We wish to determine the strain along [0001] under uniaxial stress that brings the volume per atom of ScN (P6_3/mmc) to 12.93 Å³, to within 0.01 Å³. The calculations are made in the unnamed plane-wave code with revPBE+D3(BJ)-ATM. Only the settings -3, -2, -1 and 0 % are available for the calculations.

Our starting point is 0 %, which gives 13.16 Å³. Our result is too high, and we use what is known to decide the next step. As stretching a crystal usually gives it more volume, the appropriate setting is -2 %. With it we obtain 13.01 Å³.

The last two runs define a straight line, which crosses the target at approximately -3.1 %. At the nearest available setting, -3 %, we obtain 12.93 Å³. The value agrees with the target of 12.93 Å³ within the tolerance, which concludes the search after three runs.